In this part we want to find which of 12 crystals of four elements has a volume per atom of 21.180 Å³, within 0.500 Å³. The volume per atom is calculated for one candidate at a time with PBEsol in Quantum ESPRESSO.

For every candidate the mean atomic mass is already known, and we list it here.

| candidate | mean atomic mass (u) |
|---|---|
| V2CdSnO6 (R3) | 42.90 |
| ZnGa2SiO6 (P4/mmm) | 32.89 |
| Sr2ZrPbO6 (Pmm2) | 56.97 |
| Al2GaB5N8 (Pm) | 18.11 |
| MgHg2AsP (P3m1) | 106.28 |
| Al3NiCuIr (P4mm) | 65.90 |
| ScCd2AsO6 (P4/mmm) | 44.07 |
| KLaNb2O6 (P4/mmm) | 45.98 |
| Al2GaInN4 (R3m) | 36.82 |
| Y2HSe2I (Pmm2) | 77.28 |
| Al6GaBN8 (F-43m) | 22.16 |
| Sc6InSnB2 (Fm-3m) | 52.49 |

For crystals of four elements, a higher mean atomic mass usually goes along with a larger volume per atom, based on earlier results. This helped us choose the next candidate. First we calculated Sr2ZrPbO6: 14.681 Å³. This is lower than we want, so we went to MgHg2AsP, whose mean atomic mass of 106.28 u is higher. We get 21.391 Å³. That is close enough, so this is the one.